We want to find the strain along [001] under uniaxial stress at which the density of ZnSe (zinc blende) reaches 5.221 g/cm³, within 0.005 g/cm³. To answer this, we run calculations with Stillinger-Weber in LAMMPS. Our runs are limited to the settings -3, -1.5, 0, +1.5 and +3 %.

The first run, at 0 %, gives 5.263 g/cm³. The current value is too high, and stretching a crystal usually lowers its density. The next setting is therefore +1.5 %. It returns 5.239 g/cm³. We fit a straight line to the last two runs and find the target at roughly +2.6 %. Running at +3 %, the nearest available setting, gives 5.218 g/cm³. The search stops here, with three runs in total, because this value matches 5.221 g/cm³ closely enough.

To keep track of the steps, the table below sets out every run in the order in which it happens.

```
strain (%)  density (g/cm³)
0                     5.263
1.5                   5.239
3                     5.218
```